For MgZnAsCl (single layer), we searched for the biaxial strain in its plane yielding a band gap of 0.804 eV within 0.004 eV, with each run calculated at the PBEsol+D3(BJ) level in GPAW. The crystal structures used in these calculations had previously been relaxed at the PBE level. Runs can be carried out only at -0.5, 0, +0.5 and +1 %, with no intermediate settings.

The first run, at 0 %, gives 0.754 eV.

This falls below the target, so a second run at +1 % was needed to see which way to proceed, and it gives 0.804 eV. This agrees with the target of 0.804 eV within the tolerance, and the search therefore ends here.